Using VASP with PBEsol, we search for the strain along [001] under uniaxial stress giving HfTa3 (Cmmm) a mean nearest-neighbour distance of 2.806 Å, within 0.002 Å. We can run at -3, -1.5, 0, +1.5 and +3 % only.

First, at 0 %: 2.822 Å.

So far the result is too high. Given that stretching a crystal usually moves its atoms apart, -3 % is the natural next step, and it gives 2.805 Å.

With 2.805 Å at -3 %, the target of 2.806 Å is met after two runs.